A target band gap among crystals that contain tin

The target is a band gap of 0.7 eV, within 0.1 eV, and the candidates are 10 crystals that contain tin. Calculations with LDA in SIESTA are run for one of them at a time. The crystal structures were relaxed beforehand with r2SCAN. The mean atomic mass is already known for each candidate, as listed below.

```
candidate             mean atomic mass (u)
Ba2ZrSnO6 (Fm-3m)                     58.1
Si8GeSn2C (Cm)                        45.6
Ge2SnTe2Se (Cm)                       99.7
TiSn3S8 (R-3m)                        55.0
Ca2ZrSnO6 (Fm-3m)                     38.6
Co2Cu2AgAuSn2 (Pmmm)                  98.4
SiGe5Sn4 (Imm2)                       86.6
BaSn2PbO6 (P4/mmm)                    67.8
CdGe2SnO7 (C2)                        44.4
Hg2SnF6 (P-62m)                       70.4
```

We are guided by earlier results for crystals that contain tin, in which those with a higher mean atomic mass mostly show a smaller band gap.

First we calculate SiGe5Sn4 and obtain 0.0 eV. That is too low, so we turn to a crystal with a lower mean atomic mass: BaSn2PbO6, whose mean atomic mass is 67.8 u. It gives 0.7 eV. BaSn2PbO6 meets the target with 0.7 eV, after two runs.